# The strain along [110] under uniaxial stress at which Ba2TiSnO6 (Fm-3m) reaches a given density

This part of the data set asks at which strain along [110] under uniaxial stress the density of Ba2TiSnO6 (Fm-3m) reaches 6.75 g/cm³, within 0.01 g/cm³. The answer comes from calculations with PBEsol in SIESTA. Within this data set, results can only be looked up at -4.5, -3, -1.5 and 0 %.

A first run is made at 0 %. It gives 6.65 g/cm³.

Because stretching a crystal usually lowers its density, a value that is too low tells us which side to search next. The next setting is -3 %, with a result of 6.75 g/cm³.

This is within the tolerance, and the search ends after two runs.